Among 11 films with (11-20) faces, which one has an ionisation energy equal to 6.270 eV, to within 0.040 eV? We answer this by calculating the ionisation energy of candidates in turn, using HSE06 in VASP. Before these calculations were made, each structure was relaxed using PBEsol.

The following table lists the band gap of the candidates, as found in earlier calculations.

| candidate | crystal structure | film | band gap (eV) |
|---|---|---|---|
| AlGaSbAs(11-20) | P3m1 | 4.2 Å | 2.280 |
| MgTe(11-20) | – | 9 Å, Te at the surface | 3.515 |
| Si3Ge(11-20) | P3m1 | 5.8 Å, H-capped | 2.901 |
| HgTe(11-20) | wurtzite | 9.2 Å | 1.474 |
| Sn2TeS(11-20) | R-3m | 4.3 Å | 1.626 |
| MgCdTe2(11-20) | R3m | 4.6 Å | 3.187 |
| Zn2TeS(11-20) | P3m1 | 6.1 Å | 3.039 |
| Al3Sb2As(11-20) | P3m1 | 6.4 Å | 0.603 |
| CdPb3S4(11-20) | R-3m | 4.1 Å | 2.788 |
| Cd2PCl(11-20) | P3m1 | 4.3 Å | 2.806 |
| Ca4Sb2Se(11-20) | P-6m2 | 5.0 Å | 1.203 |

Earlier results for films with (11-20) faces show that those with a larger band gap mostly have a higher ionisation energy. We use this to guide the choice.

Take Ca4Sb2Se(11-20) first. Its calculated ionisation energy is 3.366 eV.

Too low, so a larger band gap is wanted. We take MgCdTe2(11-20) (3.187 eV), which yields 6.154 eV.

That is too low, so we turn to a crystal with a larger band gap: MgTe(11-20), whose band gap is 3.515 eV. It gives 6.493 eV.

After three runs, the position is as follows. The search rule and the values already obtained place the wanted band gap between 3.187 eV and 3.515 eV, yet no remaining candidate lies within those limits. The nearest we came was MgCdTe2(11-20), with 6.154 eV.